This section seeks the biaxial strain in the (111) plane at which SrTiO3 (cubic perovskite) attains an electronic permittivity of 6.44, to within 0.01, using PBE as implemented in VASP. Calculations are available only at -1, 0, +1 and +2 %, so the answer can be given only in terms of these settings.

The first run, at 0 %, gives 6.36. The value lies below the target, but one run alone cannot show which way to go, and a second run at -1 % therefore follows. It gives 6.33. A straight line through the last two runs reaches the target at about +2.7 %. The nearest available setting is +2 %, which gives 6.44. No further calculation is required, as this result already lies within the tolerance.